The biaxial strain in the (010) plane at which MoB (Cmcm) reaches a desired Fermi velocity

To find where the Fermi velocity of MoB (Cmcm) comes to 6.064 ×10⁵ m/s, within 0.008 ×10⁵ m/s, we vary the biaxial strain in the (010) plane and calculate each setting with LDA in VASP 6.6.1. Only the settings -0.5, 0, +0.5 and +1 % are available for calculation.

At 0 %, the calculation returns 6.003 ×10⁵ m/s. The value falls short, but a single point gives no direction. A second run at −0.5 % yields 6.065 ×10⁵ m/s. The value falls inside the tolerance around the target, which ends the search after two runs. Interpolating between the runs, exactly 6.064 ×10⁵ m/s would fall at about −0.492 %.